Screening crystals of space group R-3m for a given density

Which of 14 crystals of space group R-3m has a density of 5.001 g/cm³, within 0.200 g/cm³? We calculate the density for one candidate at a time with SevenNet-l3i5 in SevenNet 0.13.0. Below we list the mean atomic mass, which is already available for all candidates.

```
candidate  mean atomic mass (u)
K4ZnP2                       41
Cd2SeS                       84
SrAg4Sb2                    109
Al6Ni                        32
GaCuF4                       35
LiAu3O2                     105
MgZn3Se4                     67
MnCoNi6                      58
AgBiO2                       87
LaCuSe2                      90
LiPd                         57
Mg3InAg4                     77
Ti4AlN5                      29
Y4MgScRh2                    79
```

The choice is guided by earlier results for crystals of space group R-3m: those whose mean atomic mass is higher mostly have a density that is higher.

The search opens with LiAu3O2, and its density is 10.713 g/cm³. Too high, so a lower mean atomic mass is called for. The next choice is GaCuF4, at 35 u, and it yields 5.135 g/cm³. That makes it the crystal the search was after, and it ends after two runs.